We want to find the biaxial strain in the (0001) plane at which the mean nearest-neighbour distance of GaP (wurtzite) reaches 2.357 Å, within 0.001 Å. We answer this with calculations using PBE in VASP 6.6.1. The runs are limited to -1.5, -1, -0.5 and 0 %.

We start at 0 %. The result is 2.380 Å. It is known that stretching a crystal usually moves its atoms apart. The current value is too high, so the next setting was -0.5 %. This run gave 2.372 Å.

Fitting a straight line to the last two runs, we expect the target at about -1.44 %. We run at -1.5 %, as close as we can get. The result is 2.357 Å. This is within the tolerance of the target, so the search ends.